# The strain along [100] under uniaxial stress needed for a set band gap of BaCu2O2 (I4_1/amd)

Runs with PBEsol in VASP are to find the strain along [100] under uniaxial stress at which the band gap of BaCu2O2 (I4_1/amd) is 1.25 eV, within 0.01 eV. The settings are limited to -1, 0, +1 and +2 %.

Beginning at 0 %: 1.29 eV. Above target, direction unknown. Second run at −1 %: 1.33 eV. By a linear estimate the target lies at about +1.0 %. Next run at +1 %, the nearest setting: 1.26 eV. This is within tolerance, and the search ends after three runs.

The runs are collected in the table below, earliest first.

```json
[
  {"strain (%)": 0, "band gap (eV)": 1.29},
  {"strain (%)": -1, "band gap (eV)": 1.33},
  {"strain (%)": 1, "band gap (eV)": 1.26}
]
```